At which strain along [11-20] under uniaxial stress does the volume per atom of Pt3TeSe5 (P31m) reach 21.46 Å³, within 0.01 Å³? Calculations with rev-vdW-DF2 in VASP answer this. Runs are possible only at -3, -1.5, 0, +1.5 and +3 %.

At 0 %, the first run gives 21.40 Å³. It is known that stretching a crystal usually gives it more volume. With the current value too low, that points to +3 %, and the run there gives 21.53 Å³. By a linear estimate, the target lies at about +1.4 %. Running at the nearest setting, +1.5 %, yields 21.46 Å³. This falls within the tolerance, so the search for 21.46 Å³ ends with three runs.